### Finding the shear strain between [100] and [010] that gives AlGaIn2As2P2 (Pmm2) a set minimum direct gap

The task: find the shear strain between [100] and [010] that gives AlGaIn2As2P2 (Pmm2) a minimum direct gap of 1.031 eV, within 0.007 eV. We calculate with PBE+D3(BJ) in SIESTA. LDA provides the relaxed structures. The calculations here start from them. We restrict the search to the settings we can compute, which are 0, +1.5, +3 and +4.5 %.

We start at +1.5 %. The result is 1.051 eV. This is above the target. We do not yet know the direction, so a second run at 0 % follows. It yields 1.084 eV.

We draw a straight line through the last two results. It hits the target near +2.4 %. We run at +3 %, the closest setting, and get 1.014 eV. The search ends without a match. Results for +1.5 % and +3 % bracket the target of 1.031 eV, but both miss the tolerance. We report +3 % as the closest, at 1.014 eV. Linear interpolation puts the target near +2.3 %.